At which biaxial strain in the (100) plane does the strain normal to the plane of NbVO4 (Cmmm) reach -0.846 %, within 0.090 %? Calculations with MACE-MPA-0 in MACE answer this. Runs are available only at -2, -1, +1 and +2 %.

A first calculation at -1 % yields 0.455 %. It is known that a crystal that is stretched in a plane usually gets thinner across it. The value so far being too high, +2 % was chosen next and gave -0.856 %. The target of -0.846 % is met within the tolerance, and the search is complete.